The aim is to find the strain along [0001] under uniaxial stress at which In2Bi3Sb (P-6m2) has a density of 9.02 g/cm³, to within 0.01 g/cm³. Calculations use PET-MAD-S 1.6 in UPET. Runs are possible only at -4.5, -3, -1.5 and 0 %.

The search begins at -3 %, which gives 9.06 g/cm³. The current result is too high. It is known that stretching a crystal usually lowers its density. This points to 0 %, which gives 8.97 g/cm³. A straight line through the last two runs reaches the target at about -1.7 %. The nearest available setting is -1.5 %. It gives 9.02 g/cm³. This lies within the tolerance. The search stops here, after three runs.

The table below lists all runs in the order they were made.

```
strain (%)  density (g/cm³)
-3                     9.06
0                      8.97
-1.5                   9.02
```